The aim of this search is a maximum gap near the Fermi level of 5.2 eV within 0.1 eV among 11 zinc-doped crystals that contain oxygen. The maximum gap near the Fermi level of each candidate was calculated individually with LDA in VASP. The change in volume per atom of each candidate is known from earlier calculations and is listed below.

```
candidate   crystal structure                      defect  change in volume (%)
GaInO3               P6_3/mmc  Zn-doped, cell of 30 atoms                  -1.5
Al3GaO6                    R3  Zn-doped, cell of 40 atoms                   1.1
CsAlO2                  Fd-3m  Zn-doped, cell of 32 atoms                   0.3
AlCuO2                   R-3m  Zn-doped, cell of 28 atoms                   1.0
AlGa2InO6                  R3  Zn-doped, cell of 40 atoms                  -1.1
LiAlO2                   R-3m  Zn-doped, cell of 64 atoms                   2.9
LaScAlBiO6                 R3  Zn-doped, cell of 40 atoms                   1.5
AlInO3                    R3c  Zn-doped, cell of 40 atoms                   1.8
Al2O3                    R-3c  Zn-doped, cell of 40 atoms                   1.2
ScIn3O6                    R3  Zn-doped, cell of 40 atoms                  -1.1
SiO2                 P4_2/mnm  Zn-doped, cell of 24 atoms                   3.7
```

Earlier results for zinc-doped crystals that contain oxygen show that those with a larger change in volume per atom mostly have a larger maximum gap near the Fermi level. I used this to guide the choice of the next candidate.

Starting with Zn-doped Al3GaO6, I obtain 4.6 eV.

The value is below the target. Moving to a larger change in volume per atom, I calculated Zn-doped AlInO3, whose change in volume per atom is 1.8 %, and found 2.4 eV.

Against the rule of thumb, Zn-doped AlInO3 moved the result away from the target. The change in volume per atom evidently does not determine the outcome alone, and the search continued. Since the result falls short of the target, the next candidate has a larger change in volume per atom. I took Zn-doped SiO2 (3.7 %) and obtained 5.4 eV.

Since the result exceeds the target, the next candidate has a smaller change in volume per atom. I took Zn-doped LiAlO2 (2.9 %) and obtained 5.3 eV.

With this result, the crystal meets the target value 5.2 eV, and no further candidates were needed.